### Tuning the strain normal to the plane of Si4Sn (R3m) by biaxial strain in the (0001) plane

The aim is to find the biaxial strain in the (0001) plane at which Si4Sn (R3m) has a strain normal to the plane of -1.206 %, to within 0.100 %. The runs use GFN1-xTB in tblite. We can only run the calculations at -2.4, -1.2, +1.2 and +2.4 %.

The first run, at +1.2 %, gives -0.664 %. Because a crystal that is stretched in a plane usually gets thinner across it and the current value is too high, the next setting to try is +2.4 %. This yields -1.225 %. That is within the tolerance, and the search ends after two runs. Interpolation between the runs puts the exact value of -1.206 % at roughly +2.36 %.